This search goes through 11 crystals of four elements, calculating one Young's modulus at a time with MACE-MPA-0 in MACE 0.3.16, until one comes within 7.00 GPa of 70.34 GPa. The table below collects the volume per atom of the candidates, taken from earlier calculations.

\begin{tabular}{lr}
\hline
candidate & volume per atom (Å³) \\
\hline
PtIr2RuSi4 (Pm) & 14.545 \\
AlGa5BiAs5 (P3m1) & 25.039 \\
NbMnNiIr (Pmm2) & 14.300 \\
Fe2NiCuPt4 (Pmma) & 13.868 \\
InAu2Sn2Pb (R3m) & 26.633 \\
MnHg5Te4Se2 (Cm) & 34.038 \\
CaMgCr4O8 (F-43m) & 11.556 \\
AlGa2In2As5 (P1) & 25.925 \\
NiPt5SiGe2 (Pm) & 14.931 \\
CaSn2PbO6 (P4/mmm) & 13.665 \\
AlGaIn2N4 (P-42m) & 13.319 \\
\hline
\end{tabular}

The choice of candidate is guided by earlier results for crystals of four elements, in which a larger volume per atom mostly came with a lower Young's modulus.

1. The search starts with NbMnNiIr, which gives 214.58 GPa.
2. Too high. The next choice is InAu2Sn2Pb, with a larger volume per atom of 26.633 Å³, and it yields 37.45 GPa.
3. The linear estimate from the last two results is a volume per atom of about 24.343 Å³. The closest remaining candidate is AlGa5BiAs5, with 25.039 Å³, and it yields 66.43 GPa.

The search ends here, as this crystal matches what we were looking for.